# Finding the biaxial strain in the (001) plane that gives AlGa3AsP3 (Cm) a target band gap

This search asks at which biaxial strain in the (001) plane the band gap of AlGa3AsP3 (Cm) reaches 1.33 eV, within 0.02 eV. PBE calculations in VASP answer it. Runs exist only at the following settings: 0, +0.8, +1.6 and +2.4 %.

At 0 %, the first calculation yields 1.43 eV. A value that is too high at the outermost setting leaves only one direction open. The search therefore tries +0.8 % next and obtains 1.37 eV. A linear estimate from the last two runs puts the target near +1.33 %. We run at +1.6 %, the closest setting available, and obtain 1.27 eV. The search ends without a match. The target of 1.33 eV lies between the results for the neighbouring settings +0.8 % and +1.6 %, yet both miss the tolerance. Of the two, +0.8 % comes closest with 1.37 eV. Linear interpolation puts the target at roughly +1.12 %.

The table below lists every run described above, in the order we made them.

| strain (%) | band gap (eV) |
|---|---|
| 0 | 1.43 |
| 0.8 | 1.37 |
| 1.6 | 1.27 |